### Screening crystals of space group I4mm that contain oxygen for a target minimum direct gap

We searched among 9 crystals of space group I4mm that contain oxygen for one with a minimum direct gap of 3.7 eV, within 0.1 eV, calculating the minimum direct gap with PBE in Quantum ESPRESSO for one candidate at a time.

Earlier calculations provide the volume per atom for each candidate, and these values are collected in the following table.

```
candidate,volume per atom (Å³)
CaLaGaO4,13.06
ZrHfPb2O6,14.79
BaLaGaO4,14.58
BaTi2PbO6,14.24
TaNbO5,19.11
CaLaAlO4,12.28
ZrWO5,19.92
WSnO5,19.04
SrYGaO4,12.87
```

For crystals of space group I4mm that contain oxygen, a larger volume per atom has mostly been found alongside a smaller minimum direct gap in earlier results, which informed the order in which candidates were examined.

For the first candidate, ZrWO5, we obtain a minimum direct gap of 1.4 eV.

The value falls short of the target, and we therefore selected CaLaGaO4, whose volume per atom of 13.06 Å³ is smaller. Its calculation gives 3.7 eV.

For CaLaGaO4, we obtain 3.7 eV, which meets the target, so no further candidates were calculated beyond the two runs already made.